## Control of the density of Pd3Sn (Cu3Au type) by the biaxial strain in the (111) plane

We ask at which biaxial strain in the (111) plane the density of Pd3Sn (Cu3Au type) reaches 11.496 g/cm³ within 0.040 g/cm³, and answer this with PBEsol calculations in VASP 6.6.1. We compute this quantity only at -3, -1.5, 0, +1.5 and +3 %.

We start at 0 % and obtain 11.578 g/cm³.

Because stretching a crystal usually lowers its density and the present value is too high, we choose +3 % as the next setting. It gives 11.198 g/cm³.

We place the next run at +1.5 %, between 0 % and +3 %, whose results bracket the target, and obtain 11.381 g/cm³.

No setting meets the tolerance. The target of 11.496 g/cm³ lies between the results for the neighbouring settings 0 % and +1.5 %, but neither falls close enough. The closest is 0 %, with 11.578 g/cm³, and a straight line between the two results reaches the target at about +0.6 %.